# Selecting from crystals that contain fluorine by volume per atom

We calculate the volume per atom of 9 crystals that contain fluorine one after another, with PET-OMAD-S in UPET, until one lands within 0.300 Å³ of 11.958 Å³.

The following list shows the mean atomic mass, known for all candidates.

| candidate | mean atomic mass (u) |
|---|---|
| CaCd3F8 (Pm-3m) | 44.1 |
| Li2NbF6 (P-31m) | 24.5 |
| SnPbF4 (C222_1) | 67.0 |
| BaF2 (fluorite) | 58.4 |
| Na4HF3 (Pm-3m) | 18.7 |
| NaF (rock salt) | 21.0 |
| CaF2 (P-62m) | 26.0 |
| K4IF3 (Pm-3m) | 42.5 |
| YF3 (P-3m1) | 36.5 |

Earlier results on crystals that contain fluorine guide the selection. Where the mean atomic mass is higher, the volume per atom is mostly larger as well.

The candidate YF3 goes first and gives 14.398 Å³. That is too high, so the next candidate has a lower mean atomic mass: CaF2, at 26.0 u. It gives 11.997 Å³. This crystal is the one the search looks for, and the search ends after two runs.